The volume per atom of Be (hcp) is to be brought to 8.016 Å³, within 0.020 Å³. The required strain along [0001] under uniaxial stress is found by runs with PBEsol, done in the unnamed plane-wave code. Only the settings -2.4, -1.2, 0, +1.2 and +2.4 % are available for runs.

A first run at −2.4 % gives 7.666 Å³.
−1.2 % is chosen next. The reason is that the current value is too low and stretching a crystal usually gives it more volume. The run at −1.2 % gives 7.744 Å³.
From a linear estimate, the target is expected near +3.0 %. So +2.4 % is used, as the closest setting. The result is 8.017 Å³.
The target of 8.016 Å³ is therefore reached within the tolerance. The search stops here.

For reference, the runs are tabulated below in the sequence in which they were performed.

```
strain (%)	volume per atom (Å³)
-2.4	7.666
-1.2	7.744
2.4	8.017
```